Identifying a crystal among crystals of space group R3m with a required Fermi velocity

The aim is to find, among 14 crystals of space group R3m, a crystal whose Fermi velocity is 6.04 ×10⁵ m/s to within 0.10 ×10⁵ m/s. Candidates are calculated one after another using optB88-vdW in CP2K 2026.2. The structures used here are those obtained from an earlier relaxation with PBEsol.

The candidates and their mean atomic mass, which is already known, are given below.

```
candidate  mean atomic mass (u)
YZrHCl                     54.1
WMoC                       97.3
SrHfBiSb                  149.2
MoSiC2                     37.0
VMoC                       53.0
Hg2PCl                    116.9
Hg2PF                     112.8
HfVSiN                     67.9
TiMoC                      51.9
HfMoSiN                    79.1
TaSiC2                     58.3
HfTiSiN                    67.1
WSiC2                      59.0
TaNbCN                     75.0
```

Previous calculations on crystals of space group R3m show that a higher Fermi velocity is mostly found together with a higher mean atomic mass. The next candidate is chosen with this in mind. For the first candidate, HfTiSiN, the Fermi velocity comes out as 4.65 ×10⁵ m/s. Since the value falls short of the target, the next candidate has a higher mean atomic mass. This is WMoC (97.3 u), which yields 5.74 ×10⁵ m/s. A linear estimate places the target at a mean atomic mass of about 105.6 u. The closest remaining choice, Hg2PF with 112.8 u, returns 5.32 ×10⁵ m/s. The value for Hg2PF runs counter to the rule of thumb, moving away from the target. Mean atomic mass is therefore not the sole guide, and further candidates are considered. Being too low, the last result points to a higher mean atomic mass. Hg2PCl, with 116.9 u, is calculated next and gives 3.78 ×10⁵ m/s. Hg2PCl does not follow the expected trend: its result lies further from the target. This shows that mean atomic mass is not all that counts. The search continues. Being too low, the last result points to a higher mean atomic mass. SrHfBiSb, with 149.2 u, is calculated next and gives 6.08 ×10⁵ m/s. Since the value is sufficiently close to the target of 6.04 ×10⁵ m/s, this is the crystal that was being looked for. The search required five runs.